# Worked example: searching crystals that contain barium for a given band gap

We are given 9 crystals that contain barium and need one with a band gap of 1.38 eV, to within 0.10 eV. Candidates are calculated one by one using PBE in GPAW 26.7.0.

From earlier calculations we already have the formation energy for every candidate:

| candidate | formation energy (eV/atom) |
|---|---|
| Ba2ZnBiAs (Ima2) | -0.83 |
| BaZr2PbO6 (P4/mmm) | -2.86 |
| BaSrHf2O6 (I-42m) | -3.31 |
| BaCeNCl3 (Ima2) | -2.03 |
| BaCuIrAs2 (I-4m2) | -0.49 |
| BaNbAsO6 (P312) | -2.24 |
| Ba3PbTe4 (Pm-3m) | -1.41 |
| BaSbBr (Fmmm) | -1.26 |
| Ba2LaTaO6 (C2/m) | -3.07 |

To guide the choice, we use a trend from earlier results for crystals that contain barium: those with a higher formation energy mostly have a smaller band gap. To start, we take BaZr2PbO6, which gives 3.26 eV. To bring the result down, the search picks a crystal with a higher formation energy: Ba3PbTe4 (-1.41 eV/atom). It gives 1.15 eV. To bring the value up, the next candidate has a lower formation energy: BaCeNCl3 (-2.03 eV/atom). It returns 1.37 eV. That result matches the target of 1.38 eV, and the search stops after three runs.